Here the target is a density of states at the Fermi level of 0.758 states/eV per atom for WAsI (P-6m2), within 0.005 states/eV per atom, and the quantity we vary is the pressure. Calculations are done with PBE+D3(BJ) in VASP. Keep in mind that calculations are available only at 0, 1, 2 and 4 GPa, so the answer has to be one of these settings.

The first run, at 1 GPa, gives 0.782 states/eV per atom. This is too high, and one run does not tell us which way to go. A second run at 0 GPa gives 0.811 states/eV per atom. A straight line through the last two runs reaches the target at about 1.8 GPa. The nearest available setting is 2 GPa, which gives 0.758 states/eV per atom. That is within the tolerance, which ends the search after three runs.